Using UPET 0.3.1 and PET-OMat-S+D3(BJ), we search for the strain along [11-20] under uniaxial stress at which HfS2 (CdI2 type) reaches a volume per atom of 21.742 Å³ within 0.020 Å³. Calculations are available only at the following settings: -1, 0, +1 and +2 %.

To start, we try 0 %, which gives 21.497 Å³. Recall that stretching a crystal usually gives it more volume. The value so far being too low, the next run takes +2 %, and the result is 21.754 Å³.

We have reached the target of 21.742 Å³ within the tolerance, so we stop. Between the runs, an interpolation puts exactly 21.742 Å³ at roughly +1.91 %.